At which biaxial strain in the (001) plane does the density of AlB5P3N3 (Cm) come to 2.56 g/cm³, within 0.01 g/cm³? This was determined from PBE+D3(BJ) calculations in VASP 6.6.1. The available settings are limited to -2.4, -1.6, -0.8 and 0 %.

A first calculation was made at 0 %, giving 2.52 g/cm³. The value so far is too low. Since stretching a crystal usually lowers its density, the next run uses -1.6 %, which gives 2.58 g/cm³. A straight line through the last two runs reaches the target at about -1.07 %. The nearest available setting is -0.8 %, which gives 2.55 g/cm³. With this, the tolerance is satisfied and the search was stopped.

All runs described above are listed below in the order in which they were carried out.

| strain (%) | density (g/cm³) |
|---|---|
| 0 | 2.52 |
| -1.6 | 2.58 |
| -0.8 | 2.55 |